Finding the biaxial strain in the (001) plane that gives Ge5Sn3 (Pm) a prescribed volume per atom

For Ge5Sn3 (Pm), the volume per atom depends on the biaxial strain in the (001) plane. The aim is to find the setting that gives 27.109 Å³ within a tolerance of 0.030 Å³, and PBEsol calculations in GPAW are used for this. Calculations can be carried out at the following settings only: -0.5, 0, +0.5 and +1 %.

At 0 %, the calculation yields 27.287 Å³. The next setting is fixed by the observation that stretching a crystal usually gives it more volume. As the present value is too high, the run is made at -0.5 %. It gives 27.094 Å³. The target of 27.109 Å³ is thus met within the tolerance, and the search is complete after two runs. If the results are interpolated, exactly 27.109 Å³ is expected at about -0.461 %.